The aim of this search is the biaxial strain in the (001) plane that brings the maximum atomic spin moment of Mg4MnO5 (I4/mmm) to 4.18 μB within 0.01 μB. All runs use PBEsol in VASP 6.6.1. Runs are possible only at -2, -1, 0, +1 and +2 %, so the answer has to come from these settings.

My first calculation was at -2 %. The result is 4.13 μB.

First run: extreme setting, value too low. Remaining settings lie on one side. Run at -1 % gives 4.17 μB. With that, the target of 4.18 μB is met within the tolerance, after two runs in total.